Task for AlB2N3 (R32): tune the pressure until the volume per atom hits 9.799 Å³, within 0.030 Å³. All runs use r2SCAN+rVV10 in the unnamed code. The only settings we can calculate are 0, 0.5, 1 and 2 GPa.

We start at 0 GPa and get 9.939 Å³.

So far the value is too high, and pressure lowers the volume per atom. This points to 1 GPa as the next setting. It gives 9.657 Å³.

We fit a straight line to the last two runs, which hits the target near 0.50 GPa. The run at 0.5 GPa, closest to that, gives 9.788 Å³.

The value is close enough to 9.799 Å³, so the search closes after three runs.